A mean nearest-neighbour distance of 1.8631 Å, within 0.0200 Å, was sought among 8 crystals that contain selenium by calculating one candidate at a time with PBEsol in VASP.

For all candidates, the mean atomic mass is known in advance, as listed below.

| candidate | structure | mean atomic mass (u) |
|---|---|---|
| IrRu3Se8 | R-3 | 93.93 |
| VCuSeS | Pmm2 | 56.38 |
| RhIrSb2Se2 | P2_1 | 116.10 |
| InAgSe2 | P-4m2 | 95.16 |
| Pb4Te3Se | Pm-3m | 161.32 |
| BaZrSe3 | Pnma | 93.09 |
| Cd3TeSeS | I4mm | 95.98 |
| W3SeO12 | R-3 | 51.40 |

In the search, use was made of the tendency, seen in earlier results for crystals that contain selenium, of a higher mean atomic mass to go mostly with a larger mean nearest-neighbour distance.

The search was begun with InAgSe2, for which 2.6027 Å was obtained. Too high a result led to the choice of a crystal with a lower mean atomic mass, namely W3SeO12 (51.40 u), which yielded 1.8514 Å. Since the result corresponds to the target of 1.8631 Å, this crystal was taken as the one sought.